For 13 crystals that contain iridium, the density of states near the Fermi level is not yet known. The crystal that reaches 0.173 states/eV per atom, within 0.040 states/eV per atom, is located by calculating the candidates successively with r2SCAN in GPAW. The mean nearest-neighbour distance of each candidate, known from earlier calculations, is listed in the table below.

<table>
<tr><th>candidate</th><th>structure</th><th>mean nearest-neighbour distance (Å)</th></tr>
<tr><td>BaIn2AgIr</td><td>I4mm</td><td>2.8641</td></tr>
<tr><td>NiIrSi2</td><td>Pmn2_1</td><td>2.3519</td></tr>
<tr><td>BaIr2B2</td><td>I4/mmm</td><td>2.3869</td></tr>
<tr><td>IrSe2</td><td>rutile</td><td>2.4569</td></tr>
<tr><td>LaIrGe3</td><td>I4mm</td><td>2.5927</td></tr>
<tr><td>Sc2ZnIr</td><td>Heusler</td><td>2.8258</td></tr>
<tr><td>YIr2</td><td>cubic Laves</td><td>2.8182</td></tr>
<tr><td>Ir2P</td><td>antifluorite</td><td>2.4043</td></tr>
<tr><td>Co6NiIr</td><td>P-6m2</td><td>2.4783</td></tr>
<tr><td>GaIr</td><td>R-3m</td><td>2.6164</td></tr>
<tr><td>AlCuIr</td><td>Imma</td><td>2.4672</td></tr>
<tr><td>Rh2IrSn</td><td>I4/mmm</td><td>2.7747</td></tr>
<tr><td>NiIr2</td><td>Immm</td><td>2.6057</td></tr>
</table>

The choice follows a trend seen in earlier results for crystals that contain iridium, in which a larger mean nearest-neighbour distance mostly goes with a higher density of states near the Fermi level. Starting with Sc2ZnIr, one obtains a density of states near the Fermi level of 0.509 states/eV per atom. This is too high, so a crystal with a smaller mean nearest-neighbour distance is taken next: GaIr, whose mean nearest-neighbour distance is 2.6164 Å. It gives 0.574 states/eV per atom. For GaIr, the value departs from the target rather than approaching it, which shows that the mean nearest-neighbour distance is not all that matters. The search goes on. Since the value is too high, BaIr2B2 is calculated next, its mean nearest-neighbour distance (2.3869 Å) being smaller. The result is 0.234 states/eV per atom. The value lies above the target. The search therefore turns to NiIrSi2, whose mean nearest-neighbour distance of 2.3519 Å is smaller, and obtains 0.155 states/eV per atom. This crystal therefore meets the requirement, and the search ends.